We looked for the pressure at which W2MoS9 (Cmmm) has a change in volume per atom of −1.28 %, to within 0.20 %, using PBEsol in the unnamed plane-wave code. Calculations could be set up at 1, 2, 3 and 4 GPa and at no other settings.

The first run, at 3 GPa, gave −3.74 %.

Because the value was too low and one run gave no direction, we made a second run at 1 GPa. It came out at −1.30 %. That result met the target of −1.28 %, and no further runs were made.